Setting the in-plane stress of ThLaW2B8 (Amm2) through the biaxial strain in the (001) plane

Which biaxial strain in the (001) plane brings the in-plane stress of ThLaW2B8 (Amm2) to 7.8 GPa? We accept anything within 0.8 GPa. To find out, we run PBEsol in the unnamed plane-wave code. The catch is that runs exist for -1.5, -0.75, +0.75 and +1.5 % and for nothing in between.

The search begins at -1.5 %, which gives -8.6 GPa. The value came out too low. What we know is that more stretching needs more tensile stress. So -0.75 % is the sensible next step. It gives -4.2 GPa. Draw a straight line through the last two runs. It hits the target at about +1.30 %. The nearest setting we can use is +1.5 %, and it gives 7.3 GPa. That is close enough to the target. The search took three runs.